Matching a wanted density within a set of crystals that contain copper

Among 11 crystals that contain copper, one with a density of 10.03 g/cm³, within 0.30 g/cm³, is sought. Calculations with EAM in LAMMPS 22 Jul 2025 are run one candidate at a time. For each candidate, the known mean atomic mass is shown in the table.

```
candidate         mean atomic mass (u)
AlCuPt2 (P3m1)                  120.17
Co2NiCu (I4/mmm)                 60.03
Co5NiCu2 (P2/m)                  60.06
CoCu2 (C2/m)                     62.01
Al2NiCuPt (P3m1)                 74.26
Al2Cu (P4/mmm)                   39.17
CuPt8 (I4/mmm)                  180.47
CuAg3 (I4/mmm)                   96.79
CoCuAg2 (P4mm)                   84.55
CoCu2Ag (R3m)                    73.47
ZrAlCu (Imma)                    60.58
```

Earlier results for crystals that contain copper show a trend. Those with a higher mean atomic mass mostly have a higher density. We use this to guide the choice.

First, Al2NiCuPt is calculated. The result is 8.42 g/cm³.

The value falls short of the target. CuAg3, whose mean atomic mass is higher at 96.79 u, is calculated next. It gives 10.03 g/cm³.

The value fits the target within the tolerance. The search ends after two runs.